Tuning the minimum direct gap of AlIn2N3 (P-3m1) by means of the pressure

The aim here is to find the pressure at which AlIn2N3 (P-3m1) has a minimum direct gap of 1.559 eV, within 0.020 eV, using G0W0@PBE calculations in VASP 6.6.1. The crystal structures were relaxed beforehand with PBE. No intermediate settings are available, as runs are limited to 0, 2, 4 and 8 GPa.

The search begins with a run at 2 GPa. The result is 1.670 eV. Since the value is too high and one run gives no sense of direction, 4 GPa is tried next. The result is 1.772 eV.

A straight line through the last two runs reaches the target at about −0.2 GPa. The nearest available setting is 0 GPa, which gives 1.565 eV. The result is close enough to 1.559 eV, and the search stops here after three runs.

The table below lists every run described above, in the order in which it was carried out.

| pressure (GPa) | minimum direct gap (eV) |
|---|---|
| 2 | 1.670 |
| 4 | 1.772 |
| 0 | 1.565 |